**Finding a crystal with a set minimum direct gap among crystals that contain sodium**

Goal: find among 14 crystals that contain sodium a crystal whose minimum direct gap is 4.888 eV, within 0.200 eV. Each candidate was calculated separately with PBEsol in the unnamed code.

The table below lists the formation energy of each candidate, taken from earlier calculations.

<table>
<tr><th>candidate</th><th>formation energy (eV/atom)</th></tr>
<tr><td>ThNaCuS3 (Cmcm)</td><td>-1.420</td></tr>
<tr><td>Na4HgAs2 (R-3m)</td><td>-0.377</td></tr>
<tr><td>Cs2NaCuO2 (C2/m)</td><td>-1.031</td></tr>
<tr><td>Na3P (ReO3 type)</td><td>-0.196</td></tr>
<tr><td>NaBiO3 (R-3)</td><td>-1.209</td></tr>
<tr><td>NaCl (rock salt)</td><td>-1.852</td></tr>
<tr><td>Na2SnO2 (P2_12_12_1)</td><td>-1.439</td></tr>
<tr><td>NaCuH2O2 (C2)</td><td>-0.969</td></tr>
<tr><td>NaAuO (Cmme)</td><td>-0.719</td></tr>
<tr><td>NaLiCu2O2 (Immm)</td><td>-1.044</td></tr>
<tr><td>KNa2Cl3 (Immm)</td><td>-1.879</td></tr>
<tr><td>Na2TlAgO2 (I4mm)</td><td>-0.812</td></tr>
<tr><td>KNa2CuO2 (I4mm)</td><td>-1.111</td></tr>
<tr><td>NaCuRe2O8 (I-4)</td><td>-1.505</td></tr>
</table>

We used a trend from earlier results for crystals that contain sodium: those with a higher formation energy mostly have a smaller minimum direct gap. A first calculation for Na3P gave 0.513 eV. Since the result was too low, we chose NaCl, with a lower formation energy (-1.852 eV/atom). Its result was 5.011 eV. It was within the tolerance, so this crystal was the one sought and the search stopped.